# A target formation energy among crystals that contain lead

The task is to find, among 8 crystals that contain lead, a crystal with a formation energy of -1.940 eV/atom, to within 0.080 eV/atom. Each candidate is calculated separately with PBE in VASP 6.6.1.

Previous calculations provide the volume per atom of each candidate. The table lists them.

```
candidate,structure,volume per atom (Å³)
Pb4Bi2O9,P-3m1,16.90
Cs3TlPb4Br12,Pm,39.48
ZrNbPb2O6,P4/mmm,14.16
Pb6Te3Se2S,C2,32.41
AuSn2Pb2,Aea2,28.37
MnPbS2,C2/m,21.69
Ga2Pb,cubic Laves,23.53
HfTi2PbS6,P4/mmm,20.15
```

Earlier results for crystals that contain lead show that those with a larger volume per atom mostly have a higher formation energy. This guides the choice of the next candidate. We start with Pb6Te3Se2S and obtain a formation energy of -0.464 eV/atom. The value is too high. Pb4Bi2O9, with a smaller volume per atom of 16.90 Å³, comes next and gives -0.907 eV/atom. We need a lower value and therefore a smaller volume per atom. The next candidate, ZrNbPb2O6 (14.16 Å³), yields -2.222 eV/atom. This search ends after three runs with no match for the target of -1.940 eV/atom. By the search rule, the volume per atom of the wanted crystal should lie between 14.16 Å³ and 16.90 Å³. No candidate left on the list has a volume per atom there. The best result so far was that of ZrNbPb2O6, at -2.222 eV/atom.